The question is at which biaxial strain in the (100) plane the strain normal to the plane of Cd8Te6SeS (Pmm2) reaches 0.84 %, within 0.09 %. Calculations with PBE in GPAW 26.7.0 are used to answer it. It should be recorded that runs were possible at -1, -0.5, +0.5 and +1 % and at no other settings.

The first run, at +1 %, gave −0.84 %. Given that a crystal that is stretched in a plane usually gets thinner across it, a value that is too low indicates on which side the next setting should lie. Accordingly, +0.5 % was chosen and gave −0.43 %. The last two results, joined by a straight line, indicate roughly −1.05 %. At −1 %, the closest setting, the result was 0.90 %. The target is thus met within the tolerance, and the search concludes.